For TaMoSe4 (Cm), we search for the biaxial strain in the (100) plane at which the mean nearest-neighbour distance equals 2.5520 Å within 0.0010 Å. All runs use PBE+D3(BJ) in VASP. Runs are possible at -2, -1, 0, +1 and +2 %, and at no other setting.

We start at -2 % and obtain 2.5404 Å. The current result is too low. We use the fact that stretching a crystal usually moves its atoms apart and choose -1 % as the next setting. This run gives 2.5460 Å. A linear estimate puts the target at about +0.1 %. The closest available setting is 0 %, which yields 2.5518 Å. This matches the target 2.5520 Å within the tolerance, so no further run is needed. The search uses three runs.